# Finding the strain along [100] under uniaxial stress that gives CdSn5O6 (Cm) a chosen uniaxial stress

At which strain along [100] under uniaxial stress does the uniaxial stress of CdSn5O6 (Cm) reach 1.109 GPa, within 0.100 GPa? Calculations with PBE+D3(BJ) in Quantum ESPRESSO answer this. Calculations are available only at -1.5, -0.75, +0.75 and +1.5 %.

The first run, at +0.75 %, gives 0.577 GPa.

The result so far was too low. Since more stretching needs more tensile stress, the next run used +1.5 %. It gave 1.111 GPa.

This is within the tolerance, and the search ended.